Goal: find which of 11 films with (11-20) faces has a surface energy of 0.72 J/m², within 0.10 J/m². We calculate the surface energy one candidate at a time with PET-OMAD-S in UPET. From earlier calculations we already know the mean nearest-neighbour distance for every candidate. Here they are:

| candidate | crystal structure | film | mean nearest-neighbour distance (Å) |
|---|---|---|---|
| HfMoN2(11-20) | P-6m2 | 7.2 Å | 2.0593 |
| Hf2CN(11-20) | R-3m | 4.8 Å | 2.2061 |
| Ti2C(11-20) | R-3m | 6.1 Å | 2.0320 |
| YZrN2(11-20) | R-3m | 13.2 Å | 2.2296 |
| MgZnO2(11-20) | P3m1 | 6.5 Å | 1.9080 |
| GaAl3As4(11-20) | P-3m1 | 9.3 Å | 2.4701 |
| Al2SbAs(11-20) | R3m | 8.4 Å | 2.4990 |
| AuSn(11-20) | NiAs type | 6.5 Å | 2.7840 |
| Zn2TeSe(11-20) | P3m1 | 8.2 Å | 2.4456 |
| SnPb4Se5(11-20) | R-3m | 6.4 Å | 2.8131 |
| InAuSe2(11-20) | R3m | 6.5 Å | 2.5082 |

Earlier results for films with (11-20) faces show that those with a larger mean nearest-neighbour distance mostly have a lower surface energy, which helps pick the next candidate. Starting with Hf2CN(11-20): 3.51 J/m². The last result is above the target, so the search moves to a larger mean nearest-neighbour distance. SnPb4Se5(11-20), with 2.8131 Å, gives 0.56 J/m². Linear estimate: a mean nearest-neighbour distance of about 2.7802 Å. The nearest remaining candidate is AuSn(11-20) at 2.7840 Å, which gives 0.77 J/m². That matches 0.72 J/m² within the tolerance, so this is our crystal.